Goal: among 14 antimony-doped crystals that contain sulfur, find one whose change in volume per atom is 1.6 %, allowing 0.2 % either way. We run r2SCAN+D3(BJ)-ATM in the unnamed code for one candidate at a time.

We start from the distance to the site's neighbours of the candidates, which earlier calculations have already provided.

\begin{tabular}{lrrr}
\hline
candidate & crystal structure & defect & mean distance to neighbours (Å) \\
\hline
Zr3Se4S2 & R3 & Sb-doped, cell of 36 atoms & 2.8985 \\
Cu2AgPS4 & Pmn2\_1 & Sb-doped, cell of 32 atoms & 2.5436 \\
ZnCu2SiS4 & Pmn2\_1 & Sb-doped, cell of 32 atoms & 2.5067 \\
Zn5Cd2Se2S5 & R3m & Sb-doped, cell of 42 atoms & 2.6667 \\
HfS2 & CdI2 type & Sb-doped, cell of 27 atoms & 2.5863 \\
AlAgSeS & R3m & Sb-doped, +3\% biaxial strain in the (0001) plane, cell of 28 atoms & 2.6913 \\
MgCu2SiS4 & Pmn2\_1 & Sb-doped, cell of 32 atoms & 2.5063 \\
GaS & R-3m & Sb-doped, cell of 52 atoms & 2.5581 \\
Hf2TeSe2S & P3m1 & Sb-doped, cell of 24 atoms & 2.9309 \\
WMo3S8 & Pmm2 & Sb-doped, cell of 24 atoms & 2.7744 \\
PdSeS & Pca2\_1 & Sb-doped, cell of 24 atoms & 2.5673 \\
ZnS & P6\_3mc & Sb-doped, cell of 48 atoms & 2.5338 \\
SrCu2SiS4 & I-42m & Sb-doped, cell of 32 atoms & 2.4768 \\
Zn3Cd2Te2S3 & R3m & Sb-doped, cell of 40 atoms & 2.6166 \\
\hline
\end{tabular}

To choose among the candidates, we lean on earlier results for antimony-doped crystals that contain sulfur. In those, a larger distance to the site's neighbours mostly came with a smaller change in volume per atom. We start with Sb-doped Cu2AgPS4, which gives 2.8 %. That is too high. The next candidate, Sb-doped Zn5Cd2Se2S5, has a larger distance to the site's neighbours (2.6667 Å) and gives 1.6 %. So this crystal matches within the tolerance, and the search stops here.